This search sought the biaxial strain in the (0001) plane giving WMoS4 (P-6m2) a density of 6.43 g/cm³, within 0.01 g/cm³. All runs used PBE+D3(BJ) with the unnamed code. Runs were possible only at 0, +0.5, +1 and +1.5 %.

The first run, at +0.5 %, gave 6.45 g/cm³. The last value came out too high. As stretching a crystal usually lowers its density, the appropriate side was clear, and +1 % produced 6.39 g/cm³. No available setting satisfied the tolerance. The two neighbouring runs, +0.5 % and +1 %, enclosed 6.43 g/cm³ between them. The nearer result belonged to +0.5 % (6.45 g/cm³), and linear interpolation indicated about +0.67 %.